At which strain along [111] under uniaxial stress does the volume per atom of MgO (rock salt) reach 9.26 Å³, within 0.01 Å³? I answer this with r2SCAN calculations in VASP. The available settings are 0, +0.5, +1 and +1.5 %. I cannot run the calculation at any other value.

Starting at 0 %, I get 9.23 Å³. So far the result has been too low. Stretching a crystal usually gives it more volume, which is why I chose +1 % for the next run. The result was 9.29 Å³. A straight line through the last two runs reaches the target at about +0.50 %. The nearest available setting is +0.5 %, which gives 9.26 Å³. This result is close enough to the target of 9.26 Å³, and I end the search after three runs.